**Which of the crystals that contain indium reaches a given band gap**

To find a crystal with a band gap of 0.90 eV, within 0.08 eV, candidates from a set of 16 crystals that contain indium are calculated one by one. The calculations use PW91 in SIESTA.

The following table collects the volume per atom of the candidates, as found in earlier calculations.

\begin{tabular}{lrr}
\hline
candidate & structure & volume per atom (Å³) \\
\hline
In5As2P3 & R3m & 28.129 \\
Al2In2AsP3 & Cm & 24.552 \\
InAg2SbO5 & P4mm & 15.393 \\
Ga5In3N8 & Pm & 13.458 \\
Ba3In2Cl2O5 & I4/mmm & 19.688 \\
GaInO3 & P6\_3/mmc & 12.171 \\
AlInO3 & R3m & 11.380 \\
InAgPt3O8 & R3m & 13.309 \\
In3BiAsP & Pm & 31.987 \\
ScAlIn2O6 & R3 & 11.665 \\
AlGaInSb3 & Imm2 & 32.511 \\
AlGaIn2N4 & I-4 & 13.599 \\
Ca2LiInO4 & P4/mmm & 13.592 \\
ZnIn2Se4 & Aem2 & 27.975 \\
ScIn3O6 & Cm & 13.534 \\
InCu & P4/mmm & 17.979 \\
\hline
\end{tabular}

Within crystals that contain indium, previous results show an opposite trend between the two properties: as the volume per atom increases, the band gap mostly decreases. The next candidate is chosen with this in mind.

First, Ba3In2Cl2O5 is calculated. Its band gap is 1.36 eV.

To bring the result down, the search picks a crystal with a larger volume per atom: Al2In2AsP3 (24.552 Å³). It gives 1.02 eV.

By a linear estimate from the last two results, the target corresponds to a volume per atom near 26.269 Å³. The closest remaining candidate is ZnIn2Se4 (27.975 Å³), which yields 0.88 eV.

With this result the search is complete. It took three runs in total.